The formation energy of 14 crystals that contain aluminium is calculated one by one with PET-MAD-S 1.6 in UPET until one comes within 0.06 eV/atom of −0.69 eV/atom. The following table lists the volume per atom of each candidate, taken from earlier calculations.

```
candidate,structure,volume per atom (Å³)
YSc6AlN8,Fm-3m,11.31
AlWN2,P6_3/mmc,9.35
Al4Cu,I4/mmm,14.77
Al4AsP3,P-4m2,21.10
Al3Ga2InAs6,Cm,23.73
AlN,wurtzite,10.41
Al4CuMo,I4/mmm,17.48
Al2Cu,I4/mcm,14.49
Al3InSb2As2,Pmm2,27.37
AlMo6Sn,Pm-3,15.90
Al3InP2N2,Pm,16.25
AlIn3AsP3,Pmmm,20.18
YAlGa2N4,Pm,12.66
Sc2AlIn3N6,Amm2,11.51
```

For crystals that contain aluminium, earlier results indicate that the volume per atom and the formation energy tend to rise together: a larger volume per atom mostly means a higher formation energy. The choice of candidates follows this.

YSc6AlN8 is calculated first. Its formation energy is −2.04 eV/atom. With the value too low, a candidate with a larger volume per atom follows. Al3Ga2InAs6, whose volume per atom is 23.73 Å³, gives −0.51 eV/atom. According to a straight line through the last two results, a volume per atom of about 22.27 Å³ should meet the target. The closest of the remaining crystals is Al4AsP3, with 21.10 Å³, which gives −0.70 eV/atom. The crystal therefore meets the condition, and no further candidates need to be checked.